We search 14 crystals of space group P3m1 for a transverse speed of sound of 1.1 km/s, within 0.1 km/s, calculating one candidate at a time with PET-MAD-S 1.6 in UPET 0.3.1. The next table collects the volume per atom for each candidate, as found in earlier calculations.

```
candidate,volume per atom (Å³)
Ga4SbAs2P,23.60
Si4SnC5,11.47
CdHg2Te3,35.41
GaBAsP,16.79
In4SbAs2P,29.22
Ge2SnTe2Se,28.28
Ga2InAs3,24.71
Al4Sb2AsP,25.48
SiGeSn2,28.18
CuAuSnSb,21.07
Cd3Hg3Te4Se2,33.28
Ga5In3P8,22.27
LuZnAgP2,18.64
Si5Ge6Sn,22.53
```

Earlier results on crystals of space group P3m1 point to a trend: where the volume per atom is larger, the transverse speed of sound is mostly lower. This trend guides the choice.

We start with Ge2SnTe2Se, whose transverse speed of sound comes out at 1.9 km/s. That is too high, so we turn to a crystal with a larger volume per atom: Cd3Hg3Te4Se2, with 33.28 Å³. It gives 1.4 km/s. We need a lower value, so we choose CdHg2Te3, with a larger volume per atom of 35.41 Å³. Its result is 1.1 km/s. So this is the crystal we want. The search takes three runs in total.